The goal is the thickness of a film with (100) faces at which PbO2 (rutile) has an electron affinity of 7.318 eV, to within 0.030 eV. Each run uses r2SCAN in VASP 6.6.1. Runs are possible only at 5, 7.5, 10 and 12.5 Å.

The first run, at 5 Å, gives 6.924 eV. The value from the first run is too low. That run used an extreme setting, so every remaining setting lies on one side. We try 10 Å next and get 7.332 eV. The target is 7.318 eV, and this result lies within the tolerance. We stop here.